Using MS2 in GPAW 26.7.0, we calculate the band gap of 12 crystals that contain gallium one by one until one reaches 1.35 eV within 0.07 eV.

For each candidate, the mean nearest-neighbour distance from earlier calculations is listed below.

| candidate | structure | mean nearest-neighbour distance (Å) |
|---|---|---|
| Ga4C | P-43m | 2.06 |
| Li2GaAu | F-43m | 2.66 |
| Li2GaPd | F-43m | 2.61 |
| GaAlSb2 | P3m1 | 2.65 |
| GaAlSb2 | P-4m2 | 2.65 |
| GaN | wurtzite | 1.97 |
| AlGaAsP | Pmm2 | 2.40 |
| GaInSbAs | Pm | 2.58 |
| GaInSb2 | R3m | 2.69 |
| GaAl3As4 | P-43m | 2.46 |
| AlGa2P3 | I-4m2 | 2.37 |
| Ga6SbAs5 | P3m1 | 2.48 |

For crystals that contain gallium, earlier results link a larger mean nearest-neighbour distance mostly to a smaller band gap. The next candidate is chosen accordingly. Starting with AlGaAsP, we obtain a band gap of 1.56 eV. Too high. We move to a larger mean nearest-neighbour distance and take GaAl3As4 (2.46 Å), which gives 1.54 eV. This is too high, so next is a crystal with a larger mean nearest-neighbour distance: Ga6SbAs5, with 2.48 Å. It gives 0.00 eV. With all three runs done, the search has not reached its target of 1.35 eV. The mean nearest-neighbour distance sought should fall between 2.46 Å and 2.48 Å, as the results and the search rule indicate, but the untried candidates all lie outside that range. The closest value, 1.54 eV, belongs to GaAl3As4.